Searching crystals that contain nitrogen for a target band gap

To find which of 14 crystals that contain nitrogen reaches a band gap of 0.702 eV within 0.090 eV, calculations with revPBE in GPAW are made candidate by candidate. The crystal structures had been relaxed with r2SCAN before these calculations. Already known for each candidate is the mean atomic mass, given in the following table.

```
candidate	mean atomic mass (u)
Mo2N (R-3m)	69
Ta2WMoCN (Pm)	111
Al2BN3 (P3m1)	18
ScNbN2O (Cmmm)	36
Ta2W4CN5 (P3m1)	98
In2BN3 (P3m1)	47
AlIn2N3 (Imm2)	50
Ta6NbSbN8O8 (P1)	64
Pt2NCl (P-4m2)	110
Pt2BrN (P-4m2)	121
Ta3NbN4O4 (Cm)	63
TaCuN2 (R-3m)	68
Sc2TaNbN4O2 (Amm2)	45
TaNb4VN6 (P-62m)	57
```

Earlier results for crystals that contain nitrogen show that those with a higher mean atomic mass mostly have a smaller band gap, which guides the choice among these candidates. To begin with, Ta2WMoCN is calculated and yields 0.000 eV. Next, because the value is too low, comes Ta2W4CN5, whose mean atomic mass of 98 u is lower. Its result is 0.000 eV. That is too low, so a crystal with a lower mean atomic mass comes next: Mo2N, whose mean atomic mass is 69 u. It gives 0.000 eV. Too low a result calls for a lower mean atomic mass, and AlIn2N3, with 50 u, gives 0.667 eV. Since this is within the tolerance of the target value, this crystal is the one that was looked for, found after four runs.